**Selecting from crystals that contain indium by volume per atom**

The question is which of 8 crystals that contain indium has a volume per atom of 14.6 Å³, within 0.5 Å³. The volume per atom is calculated for one candidate at a time with CHGNet 0.3.0 in the chgnet package.

The mean atomic mass is already known for each candidate and is listed in the following table.

```
candidate    structure  mean atomic mass (u)
AlIn3N4             Pm                  53.4
InHgPt            P3m1                 170.2
La3In4Ge        I4/mcm                 118.6
ScInN2          P4/mmm                  46.9
Ga3In2As3P2       Imm2                  72.6
AlInSbN           P3m1                  69.4
AlIn3P4          P-43m                  61.9
InCuW2O8          C2/c                  56.2
```

Earlier results show a trend for crystals that contain indium: those with a higher mean atomic mass mostly have a larger volume per atom. Candidates are chosen with this in mind.

1. The first calculation concerns Ga3In2As3P2. Its volume per atom comes out at 24.6 Å³.
2. This is above the target, so a crystal with a lower mean atomic mass is taken next. The choice is ScInN2, whose mean atomic mass is 46.9 u, and it gives 12.2 Å³.
3. A linear estimate through the last two points indicates a mean atomic mass of about 51.9 u for the target. The remaining candidate nearest to this is AlIn3N4, at 53.4 u, which gives 14.5 Å³.

This crystal is therefore the one sought, and the search ends here.